Adjusting number of layers to reach a specified band gap in InS (P6_3/mmc)

Target: a band gap of 1.09 eV (tolerance 0.04 eV) for InS (P6_3/mmc), to be reached by adjusting the number of layers. Method PBE+D3(BJ), code GPAW 26.7.0. Only the settings 1, 2, 3 and 4 layers are available for runs.

The first run, at 3 layers, gives 1.22 eV. Since one run cannot show the direction, and the value is above the target, the next run is at 1 layer. It yields 1.92 eV. The last step went in the wrong direction, so the next run is at 4 layers, on the other side. It gives 1.10 eV. This is within the tolerance, and the search ends after three runs.